The aim is to find the biaxial strain in the (10-10) plane at which the density of Na2Sb4O11 (R-3c) reaches 5.825 g/cm³, within 0.010 g/cm³. Calculations with PET-OMat-S+D3(BJ) in UPET 0.3.1 are used to answer this. Runs can be carried out at -1, 0, +1 and +2 %, and at no other settings.

A first calculation is made at 0 % and gives 5.761 g/cm³. Given that stretching a crystal usually lowers its density, and that the present value is too low, the setting -1 % follows. Its result is 5.825 g/cm³. With this value inside the tolerance, no further runs are needed.